The aim was to find the strain along [010] under uniaxial stress for which the volume per atom of Nb4AsP3 (C2) equals 16.149 Å³ to within 0.010 Å³. To this end, PBE calculations were run with VASP. Only the settings -3, -2, -1 and 0 % can be used for the runs.

A first calculation was made at 0 %, yielding 16.393 Å³. A value that is too high has been obtained up to this point. Since stretching a crystal usually gives it more volume, the setting -1 % is selected next, and the result is 16.313 Å³. According to a straight line through the last two runs, the target lies at about -3.0 %. The closest setting available, -3 %, gave 16.150 Å³. The search was concluded at -3 %, where 16.150 Å³ meets the target of 16.149 Å³. Altogether, three runs were needed.

The following table lists every run in the sequence in which it was carried out.

| strain (%) | volume per atom (Å³) |
|---|---|
| 0 | 16.393 |
| -1 | 16.313 |
| -3 | 16.150 |